Let's find, for ZrCl3 (P6_3/mcm), the biaxial strain in the (10-10) plane at which the density is 3.181 g/cm³, allowing 0.009 g/cm³ either way. The calculations are done with PBE+D3(BJ) in GPAW. Here the choice is fixed in advance: a run is possible at -3.6, -2.4, -1.2 and 0 % and at no other setting.

Our first run is at -1.2 %, and it returns 3.241 g/cm³.

Here is the reasoning. The value is too high, and stretching a crystal usually lowers its density. Following that, we pick 0 % and get 3.185 g/cm³. Here the result is inside the tolerance, and the search is done after two runs.